### Matching a wanted Young's modulus within crystals of space group Pm that contain selenium

The question is which of 12 crystals of space group Pm that contain selenium has a Young's modulus of 68.9 GPa, within 1.0 GPa. I calculated the Young's modulus one candidate at a time with Stillinger-Weber in LAMMPS.

The table below lists the volume per atom of every candidate, as known from earlier calculations.

| candidate | volume per atom (Å³) |
|---|---|
| ZnCd3Te2Se2 | 29.353 |
| Cd2Hg2TeSe3 | 29.257 |
| Zn2Hg4Te3Se3 | 28.878 |
| Zn7CdTeSe3S4 | 22.732 |
| Cd5TeSe3S | 28.261 |
| Zn8Te3Se2S3 | 23.921 |
| Cd4TeSeS2 | 27.648 |
| ZnCd3Se3S | 25.647 |
| Zn3HgSeS3 | 21.881 |
| Cd10Te8SeS | 32.327 |
| Zn3Cd3Te2Se2S2 | 25.997 |
| Zn3HgSe4 | 23.995 |

In earlier results for crystals of space group Pm that contain selenium, the ones with a larger volume per atom mostly had a lower Young's modulus, which is what I used here. I began with Zn2Hg4Te3Se3. Its Young's modulus comes out at 48.3 GPa. To bring the value up, Zn3HgSe4 is chosen for its smaller volume per atom (23.995 Å³). Result: 69.4 GPa. This crystal is the one I was searching for.